Looking through crystals that contain niobium for a set value of mean nearest-neighbour distance

Using r2SCAN in the unnamed plane-wave code, we go through 11 crystals that contain niobium one at a time, looking for a mean nearest-neighbour distance of 2.03 Å within 0.03 Å. The mean atomic mass is already known for every candidate, as listed below.

| candidate | mean atomic mass (u) |
|---|---|
| NbRu (P4/mmm) | 97 |
| ScNb3Re2 (Imm2) | 116 |
| TaNbTe5Se3 (P1) | 115 |
| NbMo2CN2 (P-6m2) | 54 |
| LiLaNb2O7 (I-4m2) | 40 |
| TaNb2Ru3 (P4/mmm) | 112 |
| ZrHfNb2N4 (Cmmm) | 64 |
| Ta3NbO10 (Cm) | 57 |
| Hf2TiNbO8 (C2/m) | 52 |
| Nb3Ir (Pm-3n) | 118 |
| Nb2Mo3N5 (P-6m2) | 54 |

Earlier results give a guide for crystals that contain niobium: when the mean atomic mass is higher, the mean nearest-neighbour distance is mostly larger as well.

The first candidate is Nb3Ir, and its mean nearest-neighbour distance comes out as 2.65 Å. Too high, so we move to a lower mean atomic mass and try ZrHfNb2N4 (64 u), which gives 2.23 Å. Above the target, so we choose LiLaNb2O7, whose mean atomic mass of 40 u is lower, and obtain 2.01 Å. That matches 2.03 Å within the tolerance, so this crystal is our answer.